The biaxial strain in the (0001) plane is varied until the calculated density of ZnO (wurtzite) comes within 0.007 g/cm³ of 5.788 g/cm³. All runs use PBEsol in VASP. No settings other than -2.25, -1.5, -0.75 and 0 % are accessible to calculation.

The initial run is made at 0 % and gives 5.698 g/cm³.

At this stage the result was too low. It is known that stretching a crystal usually lowers its density. Accordingly, the search moved to -1.5 %, where the calculated value was 5.785 g/cm³. This satisfies the tolerance. In total the search comprised two runs.